This page tracks a search for the pressure that brings the lattice parameter a of Se (C2/m) to 6.6741 Å within 0.0200 Å, with each run done in VASP at the r2SCAN level. Only the settings 0, 1.5, 3, 4.5 and 6 GPa are available for runs, so the search is limited to these.

Starting from 0 GPa, the result is 6.9422 Å. Our current value is too high. Physics points the way here: pressure usually shortens the lattice parameters. Following that, we moved to 3 GPa and obtained 6.7408 Å. A straight line through the last two runs reaches the target at about 4.0 GPa. The nearest available setting is 4.5 GPa, and it gives 6.6613 Å. That is close enough to the target of 6.6741 Å, and no further runs are needed.